**Finding the pressure at which ZrO2 (P4_2/nmc) reaches a given birefringence**

Using the unnamed code and PBEsol, we sought the pressure at which the birefringence of ZrO2 (P4_2/nmc) comes to -0.1038, with a tolerance of 0.0010. We can run at 0, 1.5, 3 and 6 GPa and at no other setting.

At 0 GPa, the starting value is -0.1298. Since the first run was already at an end of the range and came out too low, all remaining settings lie on one side. 3 GPa is next and gives -0.1165. From a straight line through the last two runs, the estimate is 5.9 GPa. The run at 6 GPa, nearest to it, gives -0.1041. That is within tolerance, so no further run is needed. The search took three runs.